### Search among germanium-doped crystals for a crystal with a prescribed substitution energy

Among 10 germanium-doped crystals, one with a substitution energy of 1.34 eV, within 0.20 eV, was sought. The substitution energy was calculated for one candidate at a time with SevenNet at the SevenNet-0 level.

Values of distance to the site's neighbours from earlier calculations are collected below for all candidates.

```
candidate,crystal structure,defect,mean distance to neighbours (Å)
Al4CuRu,R-3m,"Ge-doped, cell of 24 atoms",2.525
LaAlO3,R-3c,"Ge-doped, cell of 40 atoms",1.914
In2SnTe,I-42d,"Ge-doped, cell of 32 atoms",2.673
Al3AsP2,Cm,"Ge-doped, cell of 24 atoms",2.451
Nb6AlAs,Pm-3,"Ge-doped, cell of 32 atoms",2.915
Li2Mg3As2S,P4/mmm,"Ge-doped, cell of 32 atoms",2.783
Al2O3,R-3c,"Ge-doped, cell of 40 atoms",1.977
Si4SnC5,P3m1,"Ge-doped, cell of 40 atoms",1.995
CoSi,P2_13,"Ge-doped, cell of 32 atoms",2.573
YSc2N3,P-3m1,"Ge-doped, cell of 24 atoms",2.566
```

In earlier results for germanium-doped crystals, candidates with a larger distance to the site's neighbours mostly showed a lower substitution energy. The search is directed accordingly. The first candidate was Ge-doped Al2O3, for which a substitution energy of 5.16 eV was obtained. A result above the target was obtained, so Ge-doped CoSi was selected, having a larger distance to the site's neighbours of 2.573 Å. The calculation gave 0.89 eV. Drawing a straight line through the previous two results pointed to a distance to the site's neighbours of about 2.510 Å. Among those left, Ge-doped Al4CuRu (2.525 Å) was closest. Its result was 0.28 eV. Contrary to the rule of thumb, the result for Ge-doped Al4CuRu departed from the target. The distance to the site's neighbours alone is thus insufficient as a guide, and the search was continued. A result below the target was obtained, so Ge-doped Al3AsP2 was selected, having a smaller distance to the site's neighbours of 2.451 Å. The calculation gave 1.11 eV. Since the last result was too low, a candidate with a smaller distance to the site's neighbours was taken. For Ge-doped Si4SnC5 (1.995 Å), 1.21 eV was obtained. This crystal is therefore the one that was sought, and the search is ended.